The density of InF3 (R-3c) depends on the biaxial strain in the (0001) plane. Using PBEsol in Quantum ESPRESSO, we search for the setting that brings it to 4.78 g/cm³, within 0.01 g/cm³. Only the settings -1.5, -0.75, 0, +0.75 and +1.5 % can be used in the calculations.

At +1.5 %, the calculation yields 4.58 g/cm³. The value obtained so far is too low. Since stretching a crystal usually lowers its density, the next run uses +0.75 %, which gives 4.64 g/cm³. According to a straight line through the last two points, the target lies at roughly -1.00 %. At -0.75 %, the nearest available setting, the value is 4.73 g/cm³. From the last two runs, a linear estimate gives about -1.58 %. The next run is made at -1.5 %, the setting closest to it, with the result 4.78 g/cm³. This result lies within the tolerance of the target, and the search ends here.